# Si5SnC6 (Cm): setting the density by changing the share of Si replaced by Ge

This search looks for the share of Si replaced by Ge at which the density of Si5SnC6 (Cm) comes to 4.135 g/cm³, within 0.100 g/cm³. Each run uses r2SCAN in VASP 6.6.1. Only the values 0, 20, 60, 80 and 100 % can be sampled in the calculations.

The first run, at 80 %, gives 5.714 g/cm³. The result is above the target. A single run cannot show the direction, so the next run is at 100 %. It gives 6.078 g/cm³. The step was in the wrong direction. Going the other way, to 60 %, gives 5.344 g/cm³. The last step went the right way but not far enough. The next run is at 0 %, further on, and gives 4.091 g/cm³. The target is reached at 0 %, where the value is 4.091 g/cm³. This took four runs. The runs, interpolated, place an exact 4.135 g/cm³ at about 2.1 %.